We run CP2K 2026.2 with PBE on Zr2Ge2SnC (I-4m2) and change the biaxial strain in the (001) plane until the volume per atom lands on 23.884 Å³, within 0.020 Å³. We can only run calculations at -4.5, -3, -1.5 and 0 %, so those are the settings we have to work with.

At -4.5 %, our first calculation gives 23.744 Å³. Right now we are too low. Here the physics helps: stretching a crystal usually gives it more volume. That points us to -3 %, which gives 23.886 Å³. Close enough: the result sits within the tolerance, so the search ends here.